The target is an effective electron mass of 0.329 mₑ, with a tolerance of 0.010 mₑ. There are 12 crystals that contain scandium to choose from. Each effective electron mass comes from an r2SCAN calculation in VASP 6.6.1. The structures used here come from an earlier relaxation with LDA. Previously calculated values of the band gap are shown below. Each row is one candidate.

```
candidate   structure  band gap (eV)
LaScAlBiO6         R3          3.414
YScIn2N4         P2/m          2.360
ScGa2InO6       P-3m1          2.943
Sc2SeS2         I-4m2          0.705
YSc2AlN4         Pmmm          0.584
La2Sc2InN5       C2/m          0.694
LaLuScAlO6         R3          5.271
ScAl2InO6          R3          4.315
ScAlBi2O6          R3          3.391
ScGaO3       P6_3/mmc          3.701
YSc3InN5           Cm          1.104
ScGa2InO6       P-6m2          2.557
```

Candidates are chosen with one trend in mind. In earlier results for crystals that contain scandium, those with a larger band gap mostly show a larger effective electron mass. Candidate one is ScAlBi2O6. Its calculated effective electron mass is 0.544 mₑ. The result is above the target. The next candidate should have a smaller band gap. That is ScGa2InO6 (P-3m1), at 2.943 eV, which gives 0.333 mₑ. This crystal reaches 0.329 mₑ within the tolerance. The search stops here.